### Search of crystals of space group Pm for a crystal of given formation energy

I search 11 crystals of space group Pm for a formation energy of -0.608 eV/atom ± 0.030 eV/atom, calculating one candidate after another with PBE+D3(BJ) in VASP 6.6.1. Earlier calculations give the volume per atom of each candidate:

\begin{tabular}{lr}
\hline
candidate & volume per atom (Å³) \\
\hline
TiPtTe2Se2 & 22.7 \\
W4Te7Se & 24.1 \\
HfWMo2Te8 & 24.8 \\
Ta2W2Se7S & 20.3 \\
TaGaAs2Br2 & 22.9 \\
HfSn3Se4S4 & 24.0 \\
WMo3Se2S6 & 17.9 \\
HfSn3Se5S3 & 24.3 \\
InBiSbAsTe5Se & 29.6 \\
NbW2MoSe5S3 & 19.2 \\
W3MoSe3S5 & 18.3 \\
\hline
\end{tabular}

Earlier results for crystals of space group Pm show that those with a larger volume per atom mostly have a higher formation energy. I use this to guide the choice. The first candidate is InBiSbAsTe5Se, and its formation energy comes out as -0.171 eV/atom. Too high. I pick W4Te7Se, with a smaller volume per atom of 24.1 Å³, and get -0.112 eV/atom. The result of W4Te7Se moved away from the target, against the rule of thumb, so the volume per atom is not all that counts. Since the value exceeds the target, the search moves to WMo3Se2S6, whose volume per atom of 17.9 Å³ is smaller. Its result is -0.905 eV/atom. The linear estimate from the last two runs is a volume per atom near 20.2 Å³. The closest remaining candidate is Ta2W2Se7S, at 20.3 Å³. It gives -0.712 eV/atom. Drawing a straight line through the last two points, I expect the target at a volume per atom of roughly 21.6 Å³. I pick TiPtTe2Se2 (22.7 Å³) and get -0.589 eV/atom. That puts it within the tolerance of the target, so this is the crystal sought, found after five runs.